Progress on finding a wanted minimum direct gap among crystals that contain sulfur

This report follows a search among 13 crystals that contain sulfur. The target is a minimum direct gap of 0.36 eV within 0.09 eV, and we calculate each candidate with PBE in GPAW. These calculations start from structures that we relax beforehand with r2SCAN.

The table below lists the mean atomic mass of each candidate, which is already known.

\begin{tabular}{lr}
\hline
candidate & mean atomic mass (u) \\
\hline
Be3CdTe2S2 (Cmm2) & 57.35 \\
TiP2S6 (Fdd2) & 33.58 \\
MgPbS2 (Pmmn) & 73.91 \\
Ca2SO (P4/mmm) & 32.05 \\
Mg3CdTe2S2 (Cmm2) & 63.08 \\
Zn3Al2S6 (R3) & 40.22 \\
Cs4Au6S5 (P31m) & 124.92 \\
Mg2Zn3HgS6 (P3m1) & 53.14 \\
K2LiVS4 (Fddd) & 33.04 \\
Mg3Al2S6 (R3) & 29.02 \\
Mg4TeSeS2 (Cm) & 45.99 \\
PtS (P4\_2/mmc) & 113.57 \\
Ge2TeS (R-3m) & 76.23 \\
\hline
\end{tabular}

For crystals that contain sulfur, earlier results show that the minimum direct gap mostly falls as the mean atomic mass rises, with a higher mean atomic mass giving a smaller minimum direct gap. This steers the search.

Our first calculation, for TiP2S6, yields a minimum direct gap of 1.40 eV. Too high. We therefore turn to MgPbS2, whose mean atomic mass is higher at 73.91 u, and obtain 1.55 eV. This time the rule of thumb fails: MgPbS2 moves the result away from the target. We keep in mind that mean atomic mass is not all that counts and go on. To bring the value down, we take PtS, a crystal with a higher mean atomic mass of 113.57 u. The result is 0.38 eV. This crystal meets the criterion, and the search closes.